This example shows how to search for the strain along [001] under uniaxial stress that brings the uniaxial stress of Al2AsP (P-4m2) to -1.0 GPa, within 0.2 GPa. Each run is an LDA calculation in VASP. Each calculation has to use one of the settings listed here: -3, -1.5, +1.5 and +3 %.

Our first calculation is at +3 %. The result is 2.6 GPa. At the moment the value is too high. It helps to recall that more stretching needs more tensile stress. Following this, we choose +1.5 %, and the result is 1.3 GPa. A linear estimate from the last two runs points to about -1.2 %. The nearest setting we can use is -1.5 %, and it gives -1.1 GPa. This is near enough to -1.0 GPa, so we stop after three runs.